The aim was to find the strain along [0001] under uniaxial stress at which the uniaxial stress of AlGa2In3N6 (P31m) reached −3.918 GPa, within 0.800 GPa. Calculations with PBEsol in the unnamed plane-wave code were used. Runs were possible only at -3, -1.5, +1.5 and +3 %.

Run 1 was made at −3 % and gave −7.656 GPa. The value so far was too low. Since more stretching needs more tensile stress, the next run used +1.5 %, which gave 4.042 GPa.

A linear estimate from the last two runs put the target near −1.6 %. The run at −1.5 %, the closest setting available, gave −3.937 GPa. The tolerance was met at this point, and the search for −3.918 GPa was complete.

Below is the full sequence of runs, given in the order they were performed.

```
strain (%)  uniaxial stress (GPa)
−3                         −7.656
1.5                         4.042
−1.5                       −3.937
```